The question addressed here is which biaxial strain in the (0001) plane yields a minimum direct gap of 3.878 eV for AlGaIn2O6 (P-6m2), within 0.010 eV. It is answered by G0W0@PBE calculations in VASP. The structures used here were obtained from a previous relaxation with PBEsol. The set of settings for which runs are possible is limited to -2.25, -1.5, -0.75 and 0 %.

The first calculation, at 0 %, gives 3.787 eV.

Since the value at the extreme setting used first was too low, the search was continued on the only remaining side, with −0.75 %. A value of 3.872 eV was obtained.

Since the deviation from 3.878 eV is within the tolerance, this setting was accepted and the search was terminated after two runs.